Calculations with PBE+D3(BJ) in VASP 6.6.1 are used to identify which of 11 crystals that contain zinc has a mean nearest-neighbour distance of 2.37 Å, to within 0.03 Å. They are done one candidate at a time.

Each candidate's mean atomic mass is available beforehand and is shown in the table.

| candidate | mean atomic mass (u) |
|---|---|
| CaZnAsI (P3m1) | 77 |
| ZnCdCl4 (C2/m) | 53 |
| Zn5CdSe6 (Amm2) | 76 |
| MgZn3O4 (P3m1) | 36 |
| ZnO (P4/nmm) | 41 |
| MgZnI4 (P2/m) | 100 |
| Mg5ZnO6 (P-4m2) | 24 |
| ZnCdO2 (P3m1) | 52 |
| ZnSnO3 (R-3) | 46 |
| Zn2Ga2Se5 (P-3m1) | 74 |
| Zn2CdHgS4 (P3m1) | 72 |

Since earlier results for crystals that contain zinc show that a higher mean atomic mass mostly comes with a larger mean nearest-neighbour distance, the candidates are chosen with this in mind.

We begin with CaZnAsI, which gives 2.69 Å. The value is above the target, which points to a lower mean atomic mass. Accordingly, ZnCdO2 (mean atomic mass 52 u) is calculated and gives 2.03 Å. A linear estimate from the last two results suggests a mean atomic mass of about 65 u. The closest remaining candidate is Zn2CdHgS4, at 72 u, which yields 2.39 Å. Since this is within the tolerance, this crystal is the one that was looked for.